# Selecting from crystals of two elements by Young's modulus

Calculations with PET-OMat-S in UPET, one candidate at a time, look for a Young's modulus of 313.3 GPa within 10.0 GPa among 11 crystals of two elements.

From previous calculations, the candidates have the following mean nearest-neighbour distances:

\begin{tabular}{lrr}
\hline
candidate & structure & mean nearest-neighbour distance (Å) \\
\hline
NbRu3 & Cu3Au type & 2.7581 \\
GaBi & zinc blende & 2.8025 \\
CePt & CsCl type & 3.0945 \\
CdAg & CsCl type & 2.9380 \\
NaCl & rock salt & 2.8474 \\
Li3As & Fm-3m & 2.6512 \\
MnSb4 & C2/m & 2.6031 \\
GePb & zinc blende & 2.7927 \\
Cu5Au2 & C2/m & 2.5816 \\
Fe5Co2 & C2/m & 2.4414 \\
GeO2 & Pbcn & 1.8979 \\
\hline
\end{tabular}

Earlier results for crystals of two elements show that a larger mean nearest-neighbour distance mostly goes with a lower Young's modulus. This guides the choice of candidates. First candidate: CePt, 32.2 GPa. Since the target is undershot, the next candidate is Fe5Co2, whose mean nearest-neighbour distance is smaller at 2.4414 Å, and it returns 213.6 GPa. Below the target, so a smaller mean nearest-neighbour distance is tried next. GeO2, at 1.8979 Å, gives 309.6 GPa. Match found after three runs: this crystal meets 313.3 GPa within tolerance.